This section searches for the share of Ag replaced by Cu at which Ag (fcc) has a density of 8.888 g/cm³, within 0.080 g/cm³. The runs use EAM in LAMMPS 22 Jul 2025. No values are stored for settings other than 0, 25, 62.5, 75 and 100 %.

Starting at 0 % gives a value of 10.472 g/cm³.
A first run at the edge of the range gave a value that was too high. Because settings remain on one side only, 25 % is tried next. It gives 10.171 g/cm³.
Moving the same way, only further, the next run is at 62.5 % and gives 9.500 g/cm³.
A linear estimate from the previous two runs gives about 97 %. Next comes 100 %, the nearest available setting, with 8.934 g/cm³.
This is within the tolerance, so the search ends here.